The search covers 12 crystals of four elements, and ends when a candidate with a minimum direct gap of 2.578 eV, within 0.060 eV, is found. Each SCAN calculation is done in VASP. Before these calculations, the structures had been relaxed using PBEsol. For each candidate, the mean atomic mass is known in advance:

```
candidate,structure,mean atomic mass (u)
CsNaGeCl6,F-43m,49
TaNb2VO10,Pm,41
Na2TaNbO6,Pm,42
LaScIn2O6,P-3m1,51
AlGaIn2O6,P-6m2,42
Ba2NbAlO6,P4/mmm,49
KScSn2O6,P4/mmm,42
Al2GaIn2As5,Cm,73
AlGaCu2O4,P-3m1,36
VPb2AsO6,Amm2,64
MgZnCd2S4,P222_1,55
HfSi2GeO8,I-4m2,36
```

In earlier results for crystals of four elements, those with a higher mean atomic mass have mostly had a smaller minimum direct gap. This trend, which holds for crystals of four elements, is used to guide the choice.

1. The first calculation, for CsNaGeCl6, gives a minimum direct gap of 1.933 eV.
2. The value is below the target. The next candidate has a lower mean atomic mass: AlGaCu2O4, at 36 u, which gives 2.632 eV.

That matches the target of 2.578 eV, and the search stops after two runs.